# Selecting among crystals that contain gallium by basal-plane lattice thermal conductivity at 300 K

Among 11 crystals that contain gallium, one with a basal-plane lattice thermal conductivity at 300 K of 10.3 W/(m K), within 1.0 W/(m K), is sought. Calculations use PET-OMat-S+D3(BJ) in UPET 0.3.1, one candidate per run. Earlier calculations provide the following transverse speeds of sound for the candidates.

| candidate | structure | transverse speed of sound (km/s) |
|---|---|---|
| Ga5InP6 | P3m1 | 3.2 |
| Ga7Sb3As4 | R3m | 2.5 |
| Ga5InSb6 | P3m1 | 2.1 |
| GaInBP3 | P3m1 | 2.6 |
| YGaN2 | P-4m2 | 2.5 |
| Ga4In2Sb3As3 | P3m1 | 2.3 |
| Ga2AsP | P-4m2 | 3.1 |
| AlGaIn2Sb4 | P-4m2 | 2.0 |
| Al2GaAsP2 | I-4m2 | 3.6 |
| Ga4In3As7 | R3m | 2.3 |
| AlGaIn2P4 | P-4m2 | 3.0 |

The choice is guided by earlier results for crystals that contain gallium: where the transverse speed of sound is higher, the basal-plane lattice thermal conductivity at 300 K is mostly higher as well.

Starting with Ga5InP6, the calculated basal-plane lattice thermal conductivity at 300 K is 47.5 W/(m K). The result is above target. Next is AlGaIn2Sb4, with a lower transverse speed of sound of 2.0 km/s, giving 9.9 W/(m K). That meets the target within the tolerance. This crystal is the one sought, and the search ends here.